**Which strain along [001] under uniaxial stress gives Ga2Au (antifluorite) the wanted transverse strain**

We search for the strain along [001] under uniaxial stress that brings the transverse strain of Ga2Au (antifluorite) to -0.84 %, allowing 0.10 %, using PBEsol in GPAW. The setting can take the values -2.4, -1.2, +1.2 and +2.4 %, and runs at intermediate settings are not possible.

The first run, at -1.2 %, gives 0.54 %. The value so far is too high. Since a crystal that is stretched in one direction usually shrinks across it, the next run moves to +2.4 %. It gives -1.11 %.

With the target bracketed by -1.2 % and +2.4 %, we choose +1.2 % in between and obtain -0.55 %. No setting meets the tolerance. The target of -0.84 % lies between the results for +1.2 % and +2.4 %, which are neighbouring settings, but neither is close enough. The nearer one is +2.4 %, with -1.11 %. A straight line between the two results reaches the target at about +1.8 %.